Progress report: pressure and the mean nearest-neighbour distance of YCoIr4 (Cmmm)

My target is a mean nearest-neighbour distance of 2.5664 Å for YCoIr4 (Cmmm), with a tolerance of 0.0010 Å. I vary the pressure and calculate each setting with r2SCAN in VASP 6.6.1. My runs are restricted to 0, 2.5, 5 and 10 GPa.

I started at 10 GPa, which gives 2.5522 Å.

The value so far was too low. Since pressure usually brings the atoms closer together, I moved to 5 GPa, on the side this points to, and obtained 2.5661 Å.

This meets the target within the tolerance, so I concluded the search after two runs.